Dependence of the density of states near the Fermi level of YIn3N4 (Pm-3m) on share of N replaced by C

Target: a density of states near the Fermi level of 0.315 states/eV per atom ± 0.007 states/eV per atom for YIn3N4 (Pm-3m). Setting varied: share of N replaced by C. Method: r2SCAN+rVV10 in VASP. Before the property calculations, each structure was relaxed with r2SCAN. Runs are available only at 0, 6.25, 12.5 and 25 %.

The first run, at 6.25 %, gives 0.299 states/eV per atom.

The value falls short of the target. With a single point the direction is unknown, so the next run is at 12.5 %, giving 0.317 states/eV per atom. The search is complete after two runs, since this value is within the tolerance.